## Search over biaxial strain in the (110) plane for a target mean nearest-neighbour distance of GaCuSe2 (I-42d)

The task is to find the biaxial strain in the (110) plane at which GaCuSe2 (I-42d) has a mean nearest-neighbour distance of 2.4082 Å, within 0.0020 Å. The calculations use PBEsol in GPAW 26.7.0. Results can be obtained at -1.6, -0.8, 0, +0.8 and +1.6 % only.

At 0 %, the first calculation gives 2.4022 Å.

So far the value is too low. It is known that stretching a crystal usually moves its atoms apart. This points to +1.6 % as the next setting. The result is 2.4130 Å.

Joined by a straight line, the last two runs reach the target at about +0.89 %. So the next run is at +0.8 %, the nearest setting available. It gives 2.4074 Å.

This matches the target of 2.4082 Å within the tolerance. The search stops here.

The table lists each run described above, in order.

| strain (%) | mean nearest-neighbour distance (Å) |
|---|---|
| 0 | 2.4022 |
| 1.6 | 2.4130 |
| 0.8 | 2.4074 |